Goal: among 14 crystals of space group P4mm, find one whose density is 7.927 g/cm³ within 0.200 g/cm³. Method: SevenNet-l3i5+D3(BJ) calculations in SevenNet, one candidate after another. The mean atomic mass is known for all candidates and is given below.

| candidate | mean atomic mass (u) |
|---|---|
| MgTiO3 | 24 |
| BaTiO3 | 47 |
| TiSnO3 | 43 |
| NaTi2BiO6 | 42 |
| ScAl2GaN4 | 28 |
| ZrHfPb2O6 | 78 |
| SnPbO2 | 89 |
| ZrTiPb2O6 | 65 |
| Sr2ZrSnO6 | 48 |
| Ca2SnPbF8 | 47 |
| SrTiSnPbO6 | 56 |
| CaSnO2 | 48 |
| Sr2HfTiO6 | 50 |
| MgTiS3 | 34 |

To decide which candidate to try, we use what is known about crystals of space group P4mm. Earlier results show that those with a higher mean atomic mass mostly have a higher density.

First, Sr2HfTiO6 is calculated. The result is a density of 6.303 g/cm³. To raise the result, we choose a higher mean atomic mass. The candidate ZrTiPb2O6 (65 u) gives 7.814 g/cm³. This result is within the tolerance, so this is the crystal being sought.